## Tuning the in-plane stress of HfCo2Si2 (I4/mmm) by varying the biaxial strain in the (001) plane

For HfCo2Si2 (I4/mmm), an in-plane stress of −4.867 GPa is wanted, with a tolerance of 0.600 GPa. The biaxial strain in the (001) plane is changed from run to run, and the in-plane stress is calculated each time with PBE in VASP. Calculations can be run only at the following settings: -1.6, -0.8, +0.8 and +1.6 %.

The first run is made at +0.8 %, and a value of 2.490 GPa is obtained.

So far the result is too high. It is known that more stretching needs more tensile stress. Accordingly, −1.6 % is tried next, and −5.976 GPa is obtained.

The target lies between the results at −1.6 % and +0.8 %, so the next run is made at −0.8 %, between the two. It gives −2.853 GPa.

No available setting gives a result within the tolerance. The target, −4.867 GPa, falls between the results of −1.6 % and −0.8 %, which are adjacent settings. Of these, −1.6 % comes closest, with −5.976 GPa. If a straight line is drawn between the two results, it meets the target at roughly −1.32 %.